The search covers 13 sheets that contain selenium. For each candidate, VASP 6.6.1 calculates the electron affinity with HSE03. The target is 4.004 eV, with a tolerance of 0.070 eV. The calculations start from structures that had already been relaxed with PBE+D3(BJ).

Earlier calculations provide the starting data. The table lists the band gap for each candidate.

```
candidate          form  band gap (eV)
MoSe2          4 layers          1.200
GeSn3Se8       2 layers          0.734
Y2Se3      single layer          2.650
Sb2Se3         3 layers          1.089
Al2SeS     single layer          2.664
HfSeS          4 layers          1.113
ZrSe2          4 layers          0.679
GeSnSe2S2  single layer          0.749
Bi2Se3         3 layers          0.679
GaInSeS        4 layers          1.441
Sc2CdSe4   single layer          1.868
WSe2           2 layers          1.630
GeSeS          2 layers          0.338
```

Earlier results for sheets that contain selenium show that those with a larger band gap mostly have a smaller electron affinity. This guides the choice of candidates.

The first calculation is for Bi2Se3. The electron affinity is 5.093 eV. The value exceeds the target. A crystal with a larger band gap is chosen next: Sc2CdSe4, at 1.868 eV. It gives 3.880 eV. The linear estimate through the last two points is a band gap of about 1.746 eV. No remaining candidate matches it exactly. WSe2 is nearest, at 1.630 eV, and gives 3.606 eV. The result for WSe2 moved away from the target, against the rule of thumb. So the band gap is not all that counts. The search continues. Since the value is too low, the next crystal needs a smaller band gap. MoSe2 has a band gap of 1.200 eV. Its calculated value is 4.038 eV. The sought crystal has been found. No further candidates are checked.